### A search of crystals of two elements for a prescribed minimum optical phonon frequency

Among 11 crystals of two elements, we seek a crystal whose minimum optical phonon frequency equals 148.3 cm⁻¹ to within 5.0 cm⁻¹. Candidates are calculated one after the other with PBEsol, using Quantum ESPRESSO. Earlier calculations provide the bulk modulus for all candidates. These values are collected below.

```
candidate   structure  bulk modulus (GPa)
TaMo             Cmmm                 245
ZnNi           P4/mmm                 177
BeTe         wurtzite                  61
Ni3Pb      Cu3Au type                 172
InP          wurtzite                  67
TiO2           P2_1/c                 198
Al5Mo          P6_322                 127
CsNa2        P6_3/mmc                   5
ZrAu2          I4/mmm                 169
Al5Cu          P4/mmm                  95
PbCl2        fluorite                  44
```

The selection relies on a trend found earlier for crystals of two elements: a higher bulk modulus mostly accompanies a higher minimum optical phonon frequency. Starting with PbCl2, one obtains 78.7 cm⁻¹. Too low a result calls for a higher bulk modulus. The candidate Al5Mo, at 127 GPa, gives 148.9 cm⁻¹. This is the crystal that was looked for, and the search stops here.